I looked for the share of P replaced by Sb that gives GaP (zinc blende) a bulk modulus of 65.38 GPa, allowing 2.00 GPa either way. The calculations use PBEsol in VASP. The available runs cover 0, 25, 50, 75 and 100 % and nothing in between.

At 75 % the result is 57.65 GPa. Since the result is too low and one point gives no direction, I add a run at 25 %. It gives 73.47 GPa. From a straight line through the last two runs I expect the target near 51 %, so I go to 50 %, the closest available. The result is 64.52 GPa. That is close enough, so no further runs were needed.